At which share of Ga replaced by Al does the transverse speed of sound of Ga3In3As4P2 (C222) reach 2.349 km/s, within 0.010 km/s? Runs with MACE-MPA-0 in MACE 0.3.16 answer this. Runs are restricted to 0, 33.3, 66.7 and 100 %, and the search is confined to these settings.

First, 100 %: the run gives 2.592 km/s. The opening run, at the extreme setting, gave a value above the target. That leaves settings on a single side, and 66.7 % came next, with a result of 2.505 km/s. Drawing a straight line through the last two results puts the target near 7 %. The run at 0 %, the nearest setting, gives 2.353 km/s. This is within the tolerance. The search is complete after three runs.